Determination of the share of Se replaced by P that yields a target lattice parameter a in LaSe (rock salt)

At which share of Se replaced by P does the lattice parameter a of LaSe (rock salt) attain 5.977 Å, within a tolerance of 0.002 Å? This question is addressed by PBEsol calculations in Quantum ESPRESSO. Calculations could be carried out only at 0, 25, 50, 75 and 100 %.

The first run, at 0 %, gives 6.020 Å. A result that is too high at the outermost setting leaves only one direction open. The subsequent run therefore used 25 %, for which the value was 6.005 Å. A linear estimate based on the last two runs places the target near 72 %. The closest available setting is 75 %, which yields 5.984 Å. From a linear estimate through the last two points, the target is expected near 92 %. We therefore run at 100 %, the closest available setting, and obtain 5.978 Å. The value thus meets the target of 5.977 Å within the stated tolerance, and the search ends here after four runs.